This memo reports a search among 8 crystals that contain zirconium for one with a mean nearest-neighbour distance of 2.107 Å, to within 0.020 Å. Candidates are calculated one after another with optB86b-vdW using VASP 6.6.1.

Listed below is the mean atomic mass of each candidate, known in advance.

```json
[
  {"candidate": "Zr2TiSnS8 (C2/m)", "mean atomic mass (u)": 50},
  {"candidate": "ZrNbO4 (P-4m2)", "mean atomic mass (u)": 41},
  {"candidate": "YZrN2 (R-3m)", "mean atomic mass (u)": 52},
  {"candidate": "ZrTi2N3 (I4/mmm)", "mean atomic mass (u)": 38},
  {"candidate": "ZrHfSi4 (F222)", "mean atomic mass (u)": 64},
  {"candidate": "ZrTiC2 (R-3m)", "mean atomic mass (u)": 41},
  {"candidate": "ZrNbO4 (R-3m)", "mean atomic mass (u)": 41},
  {"candidate": "ZrTe (Pnma)", "mean atomic mass (u)": 109}
]
```

Within crystals that contain zirconium, the mean atomic mass and the mean nearest-neighbour distance have tended to rise together: those with a higher mean atomic mass mostly have a larger mean nearest-neighbour distance. This informs the choice.

1. Run 1: ZrTiC2, with 2.236 Å.
2. The value is above target. A lower mean atomic mass should help, so ZrTi2N3 (mean atomic mass 38 u) was run next and gives 2.100 Å.

That matches the target of 2.107 Å, and the search ends after two runs.